Screening films that contain barium for a target ionisation energy

Using the unnamed code with PBEsol, the workflow calculates the ionisation energy of 10 films that contain barium one by one until it finds a value of 2.555 eV, within 0.200 eV.

The table below lists the mean nearest-neighbour distance of each candidate, as known from earlier calculations.

| candidate | crystal structure | film | mean nearest-neighbour distance (Å) |
|---|---|---|---|
| Ba2Cu2O3(100) | – | 13 Å, Ba at the surface | 1.9705 |
| BaO(001) | rock salt | 8.2 Å | 2.6565 |
| BaAgBi(11-20) | P6_3/mmc | 9.8 Å | 2.9899 |
| BaMoO4(001) | I4_1/a | 12.6 Å | 1.9256 |
| Ba4P2O(110) | Cmce | 13.0 Å | 2.7743 |
| K5Ba2Sb3(100) | I4/mmm | 11.6 Å | 3.4652 |
| Ba2CuP2Se2O6(001) | – | 13 Å, Se at the surface | 1.8465 |
| BaMgF4(010) | Cmc2_1 | 21.9 Å | 2.0762 |
| Ba3Lu2O6(101) | I4/mmm | 12.6 Å | 2.2337 |
| BaTiS4(001) | C2/c | 13.9 Å | 2.3103 |

Among films that contain barium, earlier results show that those with a larger mean nearest-neighbour distance mostly have a lower ionisation energy. This guides the choice of the next candidate.

1. The first calculation, for BaMgF4(010), yields 8.029 eV.
2. With the last result too high, BaAgBi(11-20) is chosen next for its larger mean nearest-neighbour distance of 2.9899 Å. Its calculation gives 3.539 eV.
3. Since the result lies above the target, a crystal with a larger mean nearest-neighbour distance is taken next: K5Ba2Sb3(100), at 3.4652 Å, which gives 2.547 eV.

With this value the crystal meets the requirement, and no further candidates need to be calculated.